At which pressure does the mean nearest-neighbour distance of YSc6InN8 (C2/m) reach 2.2029 Å, within 0.0020 Å? Calculations with PBEsol in SIESTA 5.4.2 answer this. For this question the available settings are 0, 3, 6, 9 and 12 GPa. No other values can be computed.

The first run, at 0 GPa, gives 2.2321 Å. It is known that pressure usually brings the atoms closer together. As the value obtained so far is too high, the search moves to 6 GPa, and the result there is 2.2125 Å. Drawing a straight line through the two latest points puts the target at roughly 8.9 GPa. At 9 GPa, the nearest available setting, the result is 2.2032 Å. Since this falls within the tolerance, the search is complete after three runs.